### Screening crystals of space group F-43m by their formation energy

This section shows how to search a set of 13 crystals of space group F-43m for a formation energy of −1.73 eV/atom, within 0.08 eV/atom. The formation energy of each candidate is calculated in turn with PBE+U in VASP 6.6.1.

We start from earlier calculations, which provide the volume per atom of each candidate. The following table summarizes them.

| candidate | volume per atom (Å³) |
|---|---|
| Eu3Tb5In2Pt2 | 29.2 |
| Gd4ZnPt | 27.0 |
| Eu4MgRh | 33.9 |
| Ni6SbPO12 | 10.4 |
| ZnCr4CoO8 | 10.9 |
| MnZnNi4O8 | 10.4 |
| Gd4IrSn | 27.8 |
| ZnNi5O8 | 10.2 |
| ZnCr4PdO8 | 11.3 |
| Mn4CdCoO8 | 11.9 |
| MnCr4CoO8 | 11.1 |
| Gd4AlCo | 25.6 |
| MgNi5O8 | 10.2 |

It helps to know a trend seen in earlier results for crystals of space group F-43m: a larger volume per atom usually comes with a higher formation energy. We rely on this trend when picking candidates. For the first run we choose MnCr4CoO8, and obtain −2.23 eV/atom. The result lies below the target. We therefore turn to ZnCr4PdO8, which has a larger volume per atom of 11.3 Å³, and obtain −1.98 eV/atom. This is too low, so we next choose a crystal with a larger volume per atom: Mn4CdCoO8, whose volume per atom is 11.9 Å³. It gives −1.78 eV/atom. Since the value lies within the tolerance, this is the crystal we set out to find. In total the search required three runs.